We look for the strain along [0001] under uniaxial stress that brings the volume per atom of AlFe2BiO6 (R3) to 10.767 Å³, within 0.006 Å³, using PBEsol calculations in VASP. The accessible settings are limited to -0.75, 0, +0.75 and +1.5 %.

At 0 % the first run gives 10.809 Å³. -0.75 % is chosen next, because the value is too high and stretching a crystal usually gives it more volume. It gives 10.770 Å³. This lies within the tolerance of the target, so no further run is needed. Total: two runs.